Using CP2K with PBE, we search for the strain along [001] under uniaxial stress at which RbKHgO2 (I4mm) reaches a volume per atom of 24.44 Å³, within 0.01 Å³. Calculations are available only at the following settings: -2.4, -1.2, 0, +1.2 and +2.4 %.

Our starting point is 0 %, which gives 24.58 Å³. The value so far is too high. Since stretching a crystal usually gives it more volume, the next setting should lie on the side this indicates, so we try -1.2 %. It gives 24.51 Å³. A linear estimate from the last two runs puts the target at about -2.4 %. The nearest setting we can use is -2.4 %, and it gives 24.44 Å³. This lies close enough to the target, and we stop here.